**Screening point defects in crystals that contain phosphorus for a given change in volume per atom**

We search 16 point defects in crystals that contain phosphorus for a change in volume per atom of 1.3 %, allowing 0.2 %. The change in volume per atom of each candidate is computed separately with PBE in VASP.

Earlier calculations already provide the distance to the site's neighbours for every candidate, listed here.

\begin{tabular}{lrrr}
\hline
candidate & crystal structure & defect & mean distance to neighbours (Å) \\
\hline
Al3As2P & Cm & Mg-doped, cell of 36 atoms & 2.5527 \\
Ga3In2P5 & Imm2 & As-doped, cell of 30 atoms & 2.4905 \\
AlIn2P3 & P3m1 & 12.5\% Hg & 2.5626 \\
Ga5InP6 & P3m1 & 6.67\% Zn & 2.3914 \\
In3AsP2 & P3m1 & Zn-doped, cell of 24 atoms & 2.4674 \\
Ga2In3As2P3 & R3m & 11.1\% Si & 2.5621 \\
GaAlP2 & P3m1 & Si-doped, cell of 36 atoms & 2.3049 \\
NbP & I4\_1md & Ti-doped, cell of 36 atoms & 2.5248 \\
Al4SbAsP2 & P-42m & C-doped, cell of 32 atoms & 2.0190 \\
Ga3BP4 & R3m & 25\% Si & 2.2805 \\
Al2GaP3 & Cm & Sn-doped, cell of 24 atoms & 2.5700 \\
InP & zinc blende & Ga-doped, cell of 32 atoms & 2.4240 \\
In3AsPN & P3m1 & S-doped, cell of 24 atoms & 2.7384 \\
In4AsP3 & R3m & Ga-doped, cell of 32 atoms & 2.4554 \\
Ga3SbAsP & P3m1 & Te-doped, cell of 24 atoms & 2.7310 \\
Sc3P2 & P4/m & 12.5\% As & 2.8736 \\
\hline
\end{tabular}

For point defects in crystals that contain phosphorus, earlier results link a larger distance to the site's neighbours to a larger change in volume per atom in most cases. Candidates are picked with this in mind.

First, Ga-doped InP: the result is -1.4 %.

To raise the value, the next candidate has a larger distance to the site's neighbours. This is Te-doped Ga3SbAsP at 2.7310 Å, giving 1.4 %.

With this, the crystal that was looked for is found.